The task is to find, among 11 crystals of space group I2_12_12_1, one with a minimum direct gap of 1.07 eV ± 0.07 eV. Candidates are calculated one after another with r2SCAN in VASP 6.6.1.

The formation energy of each candidate is known from earlier calculations and is listed in the table below.

```
candidate  formation energy (eV/atom)
MgSnBiP                       -0.1856
Cd2SeS                        -0.7702
LaZrNO2                       -3.1175
GeSeS                         -0.3572
MgSnSbP                       -0.2700
MgSnAsP                       -0.4131
GaAgSeS                       -0.5852
CdSiSbAs                      -0.0664
InAgTeS                       -0.4478
ZnSiSbAs                      -0.1128
ZnSnAsP                       -0.2625
```

A guide for the search comes from earlier results for crystals of space group I2_12_12_1. Within this group, a higher formation energy mostly goes with a smaller minimum direct gap.

Candidate 1 is CdSiSbAs, giving 0.49 eV. Because the last result falls short of the target, Cd2SeS is taken next for its lower formation energy of -0.7702 eV/atom. Its result is 1.24 eV. A linear estimate from the last two results places the target near a formation energy of -0.6107 eV/atom. The closest remaining candidate is GaAgSeS, with -0.5852 eV/atom, which yields 1.22 eV. The value is too high, so the search turns to a higher formation energy: InAgTeS, at -0.4478 eV/atom, gives 0.68 eV. The search ends here without a match. From the results so far and the rule that guided the search, the wanted crystal should have a formation energy between -0.5852 eV/atom and -0.4478 eV/atom, but none of the untried candidates falls in that range. The closest result was that of GaAgSeS, with 1.22 eV.